To find out at which biaxial strain in the (0001) plane the mean nearest-neighbour distance of Sc2GaN3 (P-3m1) equals 2.226 Å to within 0.002 Å, a series of r2SCAN calculations was run in VASP 6.6.1. Only the settings -1.2, 0, +1.2 and +2.4 % were available for the runs.

Starting at 0 %, the calculation returns 2.197 Å.

It is known that stretching a crystal usually moves its atoms apart. As the current value was too low, this pointed towards +1.2 %, and that run returned 2.211 Å.

Drawing a straight line through the last two results, the target would be reached at about +2.5 %. The closest setting available is +2.4 %, and it gives 2.226 Å.

This value is sufficiently close to the target, and so no further runs were needed.